## Share of Rb replaced by K required for a target volume per atom in Rb3Au3Sb2 (R-3m)

For Rb3Au3Sb2 (R-3m), runs with PET-MAD-S 1.6 in UPET were used to locate the share of Rb replaced by K that gives a volume per atom of 31.70 Å³ ± 0.10 Å³. Calculations are available only at the following settings: 0, 33.3, 66.7 and 100 %.

Starting at 0 %, the value obtained is 33.17 Å³. The search began at the end of the range of settings. That result exceeded the target, which leaves settings in only one direction. Accordingly, 66.7 % followed, with a result of 31.68 Å³. This is within the tolerance, and the search ends here. Between the calculated points, the value of 31.70 Å³ itself corresponds to approximately 65.8 %.